The thickness of a hydrogen-capped film with (11-20) faces that gives Si2GeSn (R3m) a chosen minimum direct gap

At which thickness of a hydrogen-capped film with (11-20) faces does the minimum direct gap of Si2GeSn (R3m) reach 1.06 eV? A deviation of 0.05 eV is allowed. The runs use PBE+D3(BJ) in GPAW 26.7.0. The crystal structures were relaxed beforehand with r2SCAN. The settings at which a calculation may be performed are restricted to 4.1, 6.2, 8.3 and 10.3 Å.

At 4.1 Å, the first run yields 2.06 eV. The first run used a setting at one end of the range. Its result was too high. Only settings on one side remain. The next run uses 8.3 Å. It gives 1.22 eV. The last change helped but fell short. Continue in the same direction to 10.3 Å. There the value is 1.07 eV. This result is within the tolerance. In total the search used three runs.